**A search through crystals that contain carbon for a wanted formation energy**

In this section I try to find which of 11 crystals that contain carbon has a formation energy of 0.45 eV/atom to within 0.05 eV/atom, calculating the formation energy of one candidate after another with PET-OMat-S in UPET. The table below gives the mean nearest-neighbour distance for each candidate, taken from earlier calculations.

```
candidate   structure  mean nearest-neighbour distance (Å)
HfNb2CN2         Imm2                                2.218
Li2As2C        I4/mmm                                2.147
SiGe2SnC4  I2_12_12_1                                1.975
Li3NiC4          Immm                                1.739
NbCrCN         P4/mmm                                2.148
Ru4SiC3            R3                                2.025
GeSiC2            R3m                                1.914
Nb3AlC2      P6_3/mmc                                2.309
Si7C5              Cm                                1.780
Ta5WC2N4           Cm                                2.085
Cr3RuCN3         P3m1                                1.995
```

Earlier results for crystals that contain carbon show that those with a larger mean nearest-neighbour distance mostly have a lower formation energy, and this trend was used to guide the choice of candidates.

I started with Li2As2C, and its formation energy comes out as 0.17 eV/atom. The result is too low, which points to a smaller mean nearest-neighbour distance. The next candidate is therefore Ru4SiC3, with a mean nearest-neighbour distance of 2.025 Å, and it gives 0.41 eV/atom. This is close enough to the target of 0.45 eV/atom, so this crystal is the one that was sought, found after two runs.